**Searching crystals of space group R-3m for a chosen Debye temperature**

A Debye temperature of 141 K, within 30 K, is wanted from one of 11 crystals of space group R-3m. Calculations with PBEsol in VASP test the candidates one after another. We already know the volumes per atom from earlier calculations. They are:

```
candidate,volume per atom (Å³)
Ta2MoB6,8.9
AlSbN2,11.6
MoB3,9.0
AgPt,15.6
MgCd,21.3
ZrHfN2,11.6
TiAl2B6,8.4
RbN3,23.1
TiTa2B6,8.8
Mg6SbAs3,24.6
Hf2VB6,9.1
```

Earlier results for crystals of space group R-3m link the two properties: a larger volume per atom usually means a lower Debye temperature. We use this to choose.

1. The first candidate is AlSbN2. Its Debye temperature comes out as 475 K.
2. This lies above the target. We move to a larger volume per atom and pick AgPt (15.6 Å³). It gives 271 K.
3. That is too high. So we take a crystal with a larger volume per atom: MgCd, at 21.3 Å³. It gives 209 K.
4. The result exceeds the target, so a larger volume per atom is needed. RbN3 has 23.1 Å³ and gives 154 K.

So this crystal is the one. The search took four runs.